Calculations with PBEsol in VASP 6.6.1 are used to identify which of 15 crystals of space group P-43m that contain nitrogen has a linear thermal expansion coefficient at 300 K of 3.42 ×10⁻⁶/K, to within 0.10 ×10⁻⁶/K. They are done one candidate at a time.

The following table gives the formation energy of the candidates, as obtained in earlier calculations.

| candidate | formation energy (eV/atom) |
|---|---|
| Ga4PN3 | -0.361 |
| Li4Zn4PN3 | -0.309 |
| Al3BN4 | -1.255 |
| In3BN4 | -0.064 |
| Al4PN3 | -0.997 |
| Ga3BN4 | -0.623 |
| InB3N4 | -0.346 |
| In4AsN3 | 0.110 |
| In4PN3 | 0.057 |
| AlB3N4 | -1.116 |
| GaB3N4 | -0.869 |
| Ga4P3N | -0.307 |
| In4P3N | -0.063 |
| In4SbN3 | 0.282 |
| Al4P3N | -0.637 |

Among crystals of space group P-43m that contain nitrogen, a higher formation energy has mostly been found together with a larger linear thermal expansion coefficient at 300 K in earlier results. The search makes use of this. The search opens with In4P3N. Its linear thermal expansion coefficient at 300 K is 4.30 ×10⁻⁶/K. This is too high, so a crystal with a lower formation energy is chosen next: In3BN4, with a formation energy of -0.064 eV/atom. It gives 4.49 ×10⁻⁶/K. For In3BN4, the value moved away from the target, contrary to the rule of thumb. Evidently the formation energy does not decide the outcome alone, and the search goes on. Since the value lies above the target, Ga4P3N follows, with its lower formation energy of -0.307 eV/atom. It yields 5.14 ×10⁻⁶/K. This departs from the rule of thumb: Ga4P3N lies further from the target. The formation energy is thus not the only factor, and the search proceeds. Since the value lies above the target, Ga3BN4 follows, with its lower formation energy of -0.623 eV/atom. It yields 3.88 ×10⁻⁶/K. According to a straight line through the last two points, the target lies at a formation energy of about -0.738 eV/atom. The remaining candidate closest to this is Al4P3N (-0.637 eV/atom), giving 3.46 ×10⁻⁶/K. With this value the target of 3.42 ×10⁻⁶/K is met within the tolerance, and this crystal is taken as the one sought.